To establish the biaxial strain in the (0001) plane that gives YSc2N3 (P-3m1) a strain normal to the plane of 0.426 % (tolerance 0.040 %), a series of PET-OMat-S calculations was performed with UPET. Runs are available at -1, -0.5, +0.5 and +1 % and at no other settings.

At -0.5 %, the initial run gave a value of 0.218 %.

The next setting, -1 %, was selected on physical grounds: the value so far was too low, and a crystal that is stretched in a plane usually gets thinner across it. This run gave 0.434 %.

The result is within the tolerance, and no further runs were needed. In total the search took two runs.